## A wanted maximum instantaneous d-shell moment among crystals that contain boron

The search covers 11 crystals that contain boron. Goal: a maximum instantaneous d-shell moment of 1.980 μB, within 0.010 μB. Each candidate is run separately with PBEsol+DMFT in w2dynamics 1.1.5 on the bands of Quantum ESPRESSO 7.5. The crystal structures were relaxed beforehand with r2SCAN. The DMFT results are for the paramagnetic state at 600 K.

For each candidate, earlier calculations have already given the maximum lasting d-shell moment:

| candidate | structure | max. lasting moment of a d shell (μB) |
|---|---|---|
| CrB | I4_1/amd | 0.17 |
| Cr4BC | I422 | 0.22 |
| VWB2 | Amm2 | 0.11 |
| ZrCoBC | P4/nmm | 0.13 |
| TiB | I4_1/amd | 0.10 |
| TaV3B4 | Imm2 | 0.07 |
| MoB2 | R-3m | 0.08 |
| NbB2 | R-3m | 0.08 |
| TaVB4 | Pmma | 0.27 |
| TiB2 | I4_1/amd | 0.04 |
| Mn2B | I4/mcm | 0.34 |

Among crystals that contain boron, those with a larger maximum lasting d-shell moment mostly have a larger maximum instantaneous d-shell moment, according to earlier results. The choice follows that.

To begin, Cr4BC was calculated. It gives 1.902 μB.

The last result is below the target, so the search moves to a larger maximum lasting d-shell moment. TaVB4, with 0.27 μB, gives 1.809 μB.

The result for TaVB4 moved away from the target, against the rule of thumb. Maximum lasting d-shell moment is not all that counts. To bring the value up, the next candidate has a larger maximum lasting d-shell moment: Mn2B (0.34 μB). It returns 1.976 μB.

The search ends here, after three runs. This crystal is the one sought.